The task is to find the thickness of a film with (10-10) faces at which W2Mo (P-3m1) has a mean nearest-neighbour distance of 2.517 Å, within 0.009 Å. Calculations with MACE-MPA-0 in MACE provide the answer. You can run the calculation only at 3.8, 7.7, 11.5 and 15.4 Å.

You start at 7.7 Å and obtain 2.637 Å. This lies too high. To learn which way the value moves, a second run at 3.8 Å follows, giving 2.516 Å. This lies within the tolerance, so the search stops.